### Finding the share of Ni replaced by Pd that gives Ni3Sb4 (C2/m) a chosen formation energy

The formation energy of Ni3Sb4 (C2/m) is to reach −0.19 eV/atom within 0.01 eV/atom. The share of Ni replaced by Pd needed is found by calculations with PBEsol in VASP. Runs are possible only at 0, 33.3, 66.7 and 100 %.

At 100 % the value is −0.37 eV/atom. With the value from the extreme setting too low, the search moves inward to 33.3 %, which gives −0.24 eV/atom. A straight line through the last two results points to about 8 %. The nearest setting, 0 %, gives −0.19 eV/atom. That matches −0.19 eV/atom within tolerance, and the search stops here, after three runs.

Runs in chronological order:

<table>
<tr><th>share replaced (%)</th><th>formation energy (eV/atom)</th></tr>
<tr><td>100</td><td>−0.37</td></tr>
<tr><td>33.3</td><td>−0.24</td></tr>
<tr><td>0</td><td>−0.19</td></tr>
</table>